The task is to bring the volume per atom of AlGa2InO6 (R3) to 9.979 Å³, within 0.009 Å³, by changing the biaxial strain in the (0001) plane. Each run is a MACE-MPA-0+D3(BJ) calculation in MACE 0.3.16. The available settings are -1.5, -1, -0.5 and 0 %. Runs at any other setting are not possible.

We start at 0 %. The result is 10.161 Å³.
With the value too high, and knowing that stretching a crystal usually gives it more volume, we choose -0.5 %. This run gives 10.100 Å³.
A linear estimate puts the target at about -1.49 %. We choose the nearest setting, -1.5 %. The run gives 9.979 Å³.
The result lies within the tolerance of the target value. We stop.